# Looking for the right minimum direct gap among crystals that contain tellurium

The task is to find, among 10 crystals that contain tellurium, a crystal whose minimum direct gap is 2.4 eV within 0.1 eV. We use LAK in VASP and calculate one candidate after the other. Before these calculations, all structures were relaxed with PBEsol.

Each candidate comes with a known mean atomic mass, shown in this table.

\begin{tabular}{lrr}
\hline
candidate & structure & mean atomic mass (u) \\
\hline
MgZnCd3Te5 & R3m & 106.49 \\
ReTeS & F-43m & 115.29 \\
GeSnTe2 & Cm & 111.63 \\
KSc2AgTe4 & P2/m & 93.41 \\
Al2CdTe2Se2 & C2 & 82.79 \\
Y2Pd2SiTe & R3m & 91.06 \\
Mg3TeSeS & Imm2 & 51.92 \\
Pb2TeS & R3m & 143.51 \\
Sr2TeO5 & C2/c & 47.85 \\
Mg3Cd4Te6Se & Cm & 97.65 \\
\hline
\end{tabular}

For crystals that contain tellurium, a higher mean atomic mass mostly goes with a smaller minimum direct gap, according to earlier results. This helps us decide which candidate to try.

1. First we calculate ReTeS and obtain 0.8 eV.
2. That is too low, so the next candidate should have a lower mean atomic mass: Al2CdTe2Se2, with 82.79 u. It gives 2.4 eV.

That meets the target of 2.4 eV within the tolerance, so this is the crystal we wanted.